Candidates are calculated one after another until one has a formation energy of 0.2597 eV/atom, within 0.0400 eV/atom. The pool holds 8 crystals of space group P3m1 that contain carbon. The method is WC in SIESTA.

Each candidate has a volume per atom from earlier calculations. These values are collected in the table.

| candidate | volume per atom (Å³) |
|---|---|
| TiSiC2 | 11.683 |
| SiC | 10.495 |
| Si7C | 17.728 |
| Si5Ge2C3 | 13.765 |
| Hf3Ti3C4 | 13.684 |
| HfTiCN | 10.898 |
| HfSiC2 | 13.150 |
| Ge2Pb5C3 | 23.323 |

This search draws on earlier results for crystals of space group P3m1 that contain carbon. In those, the formation energy was mostly higher when the volume per atom was larger. The next candidate is chosen accordingly. Candidate one is SiC. The calculated value is -0.2586 eV/atom. The value is too low. The search moves to a larger volume per atom. For Si5Ge2C3, with 13.765 Å³, the result is 0.1206 eV/atom. This is below the target. The next candidate should have a larger volume per atom. The choice is Si7C (17.728 Å³), which gives 0.2365 eV/atom. This result meets the target of 0.2597 eV/atom. The search ends with this crystal.